We search 15 point defects in crystals that contain selenium for a change in volume per atom of 1.18 %, allowing 0.10 %. One candidate at a time is calculated with r2SCAN+D3(BJ) in the unnamed plane-wave code. Previous calculations supply the distance to the site's neighbours for all candidates. They are collected in the following table.

```
candidate,crystal structure,defect,mean distance to neighbours (Å)
WSeS,C2/m,"Sb-doped, cell of 24 atoms",2.7627
Mo4Se3S5,P3m1,5% As,2.5278
PtSe2,CdI2 type,5.56% Mg,2.6404
Cu2ZnSnSe4,I-42m,"Re-doped, cell of 40 atoms",2.3848
Mg2Cd3Te3Se2,Cm,"Bi-doped, cell of 30 atoms",2.8338
Zn5HgSeS5,P3m1,"Cl-doped, cell of 48 atoms",2.5599
Zn2TeSe,P2,"P-doped, cell of 24 atoms",2.3308
PtSnSe2S2,Imm2,6.25% Cl,2.6314
TiSe2,CdI2 type,"Hf-doped, cell of 27 atoms",2.6291
Ga3InTe2Se2,P3m1,"Al-doped, cell of 32 atoms",2.4590
Sb8Se3,R-3m,"Te-doped, cell of 33 atoms",3.0081
AgSe,zinc blende,"Li-doped, cell of 32 atoms",2.5127
NbSnSeS3,Cm,"N-doped, cell of 36 atoms",1.8344
WMoSe2S2,P3m1,"As-doped, cell of 36 atoms",2.5201
HfSe2,CdI2 type,"Ta-doped, cell of 27 atoms",2.6016
```

Earlier results for point defects in crystals that contain selenium show that those with a larger distance to the site's neighbours mostly have a larger change in volume per atom. This guides the choice of the next candidate.

The calculation for Ta-doped HfSe2, the first candidate, gives −1.95 %. Below the target: the next choice is Te-doped Sb8Se3, with a larger distance to the site's neighbours of 3.0081 Å, giving 1.11 %. The match is within the tolerance, so the search over crystals is complete.